Which of the crystals of four elements has the volume per atom I want?

Among 11 crystals of four elements I want to find one with a volume per atom of 31.0 Å³, within 0.8 Å³. The volume per atom is computed with AM05 in SIESTA 5.4.2 for one candidate after another. For every candidate the mean atomic mass is known in advance, as the following table shows.

```
candidate           mean atomic mass (u)
GaInCu2Se4 (I-42m)                 78.44
Li2MoSnO6 (R3)                     32.45
CaTi2PbO6 (P4mm)                   43.90
Pd3RuSi2Ge2 (Pm)                   77.72
LaScNb2O8 (I-4)                    41.47
ZnHg4Se3S2 (Imm2)                 116.88
Rb3K3Ag2O2 (P-4m2)                 62.14
Ga3InAs3P (Pm)                     72.47
Li2TaNbO6 (R3)                     38.37
ZnCd3Te3Se (Amm2)                 108.05
Al2RuBiO6 (R3)                     46.00
```

Earlier results tell me that, for crystals of four elements, the volume per atom mostly follows the mean atomic mass. This guides which candidate I try next. My first choice is Ga3InAs3P, with a result of 24.0 Å³. Too low, then. I move to GaInCu2Se4, whose mean atomic mass is higher at 78.44 u, and get 23.6 Å³. The result for GaInCu2Se4 moved away from the target, against the rule of thumb, so the mean atomic mass is not all that matters. I carry on with the search. Since the value lies below the target, I choose a crystal with a higher mean atomic mass. This is ZnCd3Te3Se (108.05 u), which gives 31.1 Å³. This is close enough to the target of 31.0 Å³, so I stop here with this crystal after three runs.